This search looked for a crystal among 11 crystals of two elements whose longitudinal speed of sound was 7.810 km/s to within 0.100 km/s. Each candidate was calculated separately with PET-OMat-S in UPET 0.3.1.

For each candidate, mean nearest-neighbour distance was available from earlier calculations and is shown here.

```
candidate,mean nearest-neighbour distance (Å)
NbW (Cmmm),2.802
NiIr (Pmmm),2.498
AgMo (Cmmm),2.658
Nb5C6 (P6_3/mcm),2.221
Co2Rh (CdI2 type),2.502
Ta8Co (I4/mmm),2.791
ZrSe (NiAs type),2.765
PdIr4 (C2/m),2.704
SiSn3 (P-4m2),2.717
Ge5C3 (P-43m),2.100
RuO2 (Pa-3),1.997
```

Among crystals of two elements, a larger mean nearest-neighbour distance had mostly gone with a lower longitudinal speed of sound in earlier results, and the choice was guided by this.

The first calculation, for NbW, gave 4.817 km/s. Since the last result fell short of the target, Ge5C3 was tried next, as its mean nearest-neighbour distance of 2.100 Å was smaller. It gave 6.580 km/s. To bring the value up toward the target, RuO2 was taken next for its smaller mean nearest-neighbour distance of 1.997 Å. The result was 7.740 km/s. The tolerance was met with this crystal, and the search ended.